# Crystals of space group P2/m screened for a prescribed formation energy

From a set of 13 crystals of space group P2/m, a crystal with a formation energy of -3.059 eV/atom, allowing a deviation of 0.080 eV/atom, is to be found. Each candidate is calculated individually in VASP at the PBEsol level.

The mean atomic mass of each candidate is already known and is listed in the following table.

```
candidate   mean atomic mass (u)
NiAu2Pt                      162
Al2GaInN4                     37
HfTi2VSe8                     80
MgZn4CdO6                     41
Ti3SiO8                       25
GaCd4CuO6                     57
CoCu5                         63
Sc3AlIn2N6                    40
TaFeS2O2                      55
Zr2Hf3TiN6                    71
Y4Sb2AsP                      88
AlW7                         164
NiMo3                         87
```

In earlier results for crystals of space group P2/m, the formation energy is mostly higher when the mean atomic mass is higher. The selection of candidates is based on this.

The calculation of AlW7 is carried out first and gives 0.026 eV/atom. The last result exceeds the target. A candidate with a lower mean atomic mass is therefore calculated: Al2GaInN4 (37 u), which yields -0.596 eV/atom. A lower mean atomic mass is sought in the next candidate because the last result lies above the target. This leads to Ti3SiO8, with 25 u, which gives -3.031 eV/atom. This crystal is therefore accepted as the one looked for, and the search is concluded.